### A search among crystals of space group P-3m1 for a prescribed longitudinal speed of sound

Which of 8 crystals of space group P-3m1 has a longitudinal speed of sound of 3.77 km/s, within 0.20 km/s? The candidates are calculated one by one with MACE-MPA-0 in MACE.

The following table lists the volume per atom of the candidates, taken from earlier calculations.

| candidate | volume per atom (Å³) |
|---|---|
| CrMoP2 | 13.5 |
| YScTi2O6 | 12.3 |
| YScAl2O6 | 11.3 |
| Ta2Co3Si4 | 14.4 |
| CsNaI2 | 46.2 |
| LaLuAl2O6 | 12.5 |
| Ba3CaRu2S9 | 24.4 |
| TaNbC | 13.9 |

Within crystals of space group P-3m1, earlier results show a lower longitudinal speed of sound mostly accompanying a larger volume per atom, which guides the selection.

The first crystal calculated is Ta2Co3Si4, with the result 5.61 km/s.

As the value exceeds the target, the next candidate is chosen with a larger volume per atom. This is Ba3CaRu2S9 (24.4 Å³), which yields 4.32 km/s.

Since the value is too high, a candidate with a larger volume per atom follows, namely CsNaI2 with 46.2 Å³. The calculation gives 2.20 km/s.

The search ends here without a match. Taken together with the guiding rule, the results so far place the volume per atom of the wanted crystal between 24.4 Å³ and 46.2 Å³, yet none of the untried candidates falls in this interval. The closest result, obtained after three runs, was that of Ba3CaRu2S9, at 4.32 km/s.